The question was at which pressure the change in volume per atom of ZnSnO2 (P4mm) comes to -4.4 %, within 0.2 %. I answered it by calculations with SevenNet-l3i5+D3(BJ) in SevenNet 0.13.0. Only the settings 0.5, 1, 1.5 and 2 GPa can be run, and no values in between.

I began at 1.5 GPa, which gave -5.9 %. Since the value was too low and the direction was not yet known, I made a second run at 2 GPa, obtaining -7.2 %. Drawing a straight line through the last two results, one arrives at about 0.92 GPa. The closest setting available is 1 GPa, and it gave -4.4 %. With this result the target is met within the tolerance, after three runs.

All runs referred to so far appear in the table below, in the sequence in which they were performed.

```
pressure (GPa)  change in volume (%)
1.5                             -5.9
2                               -7.2
1                               -4.4
```